Finding the biaxial strain in the (110) plane that gives Mn2Al (I4/mmm) its wanted strain normal to the plane

The task: find the biaxial strain in the (110) plane that gives Mn2Al (I4/mmm) a strain normal to the plane of -0.31 %, within 0.06 %. We use PBEsol in CP2K. The available runs use -1, -0.5, +0.5 and +1 %, and nothing lies in between.

We start at -1 % and obtain 0.62 %.

At this point the value is too high. The next run uses +0.5 %, because a crystal that is stretched in a plane usually gets thinner across it, and it gives -0.31 %. The result falls within the tolerance, which completes the search.